## EuPtGe3 (I4mm): mean nearest-neighbour distance against shear strain between [100] and [001]

This section determines, by MACE-MPA-0 calculations in MACE, the shear strain between [100] and [001] that brings the mean nearest-neighbour distance of EuPtGe3 (I4mm) to 2.6469 Å within 0.0004 Å. Runs can be performed at 0, +0.75, +1.5 and +2.25 %, and at no other setting.

A first calculation at 0 % returns 2.6498 Å. With +1.5 %, the next run gives 2.6441 Å. This setting was chosen because the first run, made at the outermost available setting, gave a value above the target, which leaves settings on one side only. Assuming a straight line through the last two results, the target lies near +0.76 %. The run is made at the closest available setting, +0.75 %, and gives 2.6469 Å. With this result the target of 2.6469 Å is reached within the tolerance, and the search stops.